At what biaxial strain in the (001) plane does the density of states near the Fermi level of TiMo (Cmmm) reach 1.196 states/eV per atom, within 0.005 states/eV per atom? We answer this with SCAN calculations in VASP 6.6.1. Before the calculations, the structures were relaxed using PBE. We can carry out calculations at -1, -0.5, 0, +0.5 and +1 %, and at no other settings.

The run at 0 % comes out at 1.144 states/eV per atom. Too low, but a single run gives no direction, so we added a run at +1 %. It gives 1.101 states/eV per atom. A straight line through the last two runs reaches the target at about -1.21 %. The nearest available setting is -1 %, which gives 1.196 states/eV per atom. Close enough to 1.196 states/eV per atom, so the search is complete.